# Exercise: a search through crystals that contain tin for a chosen band gap

Here we search for a band gap of 1.07 eV, within 0.20 eV, among 14 crystals that contain tin. Candidates are calculated one at a time with HSEsol in the unnamed code. All calculations start from structures relaxed beforehand with PBE.

Before starting, here is the mean atomic mass of every candidate:

| candidate | mean atomic mass (u) |
|---|---|
| SnPbCl4 (Pmn2_1) | 78.0 |
| Rb2SnCl6 (Fm-3m) | 55.8 |
| SnPb3Se2S2 (Pmmm) | 120.3 |
| Mn3SnAs (R-3m) | 71.7 |
| Sn2Pb4TeSeS4 (Amm2) | 116.8 |
| SnSeO5 (Pnma) | 39.7 |
| HfSi2SnO8 (Cmmm) | 40.1 |
| Si2SnCO8 (Cmmm) | 26.2 |
| Li2SnO3 (C2/c) | 30.1 |
| SnO2 (C222_1) | 50.2 |
| ZrHfSn2O6 (P4/mmm) | 60.3 |
| Ni3Sn2S2 (R-3m) | 68.2 |
| SiGe6Sn5 (P31m) | 88.1 |
| ZrSn3O8 (P2) | 47.9 |

We pick candidates with one trend in mind. In earlier results for crystals that contain tin, a higher mean atomic mass mostly came with a smaller band gap. The first candidate is ZrHfSn2O6, and its band gap comes out as 2.62 eV. The result is above the target. We therefore pick a crystal with a higher mean atomic mass, SnPbCl4 (78.0 u), and get 4.00 eV. SnPbCl4 does not follow the rule of thumb and moves us away from the target. The mean atomic mass is only a rough guide, so we carry on. Since we are above the target, we move to a higher mean atomic mass and try SnPb3Se2S2, with a mean atomic mass of 120.3 u. This gives 0.24 eV. Fitting a straight line through the last two results, the target lies near a mean atomic mass of 111.0 u. So we try Sn2Pb4TeSeS4, with a mean atomic mass of 116.8 u, and obtain 1.18 eV. The result is within the tolerance, and this crystal is the one the search was after.